This report tracks a search: we vary the pressure for KH (rock salt) until its maximum zone-centre phonon frequency without LO shift reaches 568 cm⁻¹ within 10 cm⁻¹, calculating with PBEsol in VASP. We restrict the search to 0, 1.5, 3 and 6 GPa, since the setup allows runs at these settings only.

The first result is 470 cm⁻¹, at 0 GPa. At the outermost setting the first run gives a value that is too low. The remaining candidates all lie on one side, and the next run, with 3 GPa, gives 607 cm⁻¹. A linear estimate from the last two runs puts the target near 2.1 GPa. We run the nearest available setting, 1.5 GPa, and get 545 cm⁻¹. No setting meets the tolerance. The neighbouring settings 1.5 GPa and 3 GPa bracket 568 cm⁻¹, and 1.5 GPa comes closest with 545 cm⁻¹. Interpolating linearly between them puts the target at about 2.1 GPa.